For LiTaO3 (R3c), we search for the biaxial strain in the (0001) plane that gives a band gap of 3.67 eV, within 0.01 eV. Each run uses PBEsol in VASP. The workflow accepts only 0, +0.75, +1.5 and +2.25 % as settings, so the answer has to come from this list.

The first run, at 0 %, gives 3.70 eV.
We begin at the edge of the range and get a value that is too high. This leaves one direction open, so we continue with +0.75 % and obtain 3.67 eV.
That is within the tolerance, so no further runs are needed.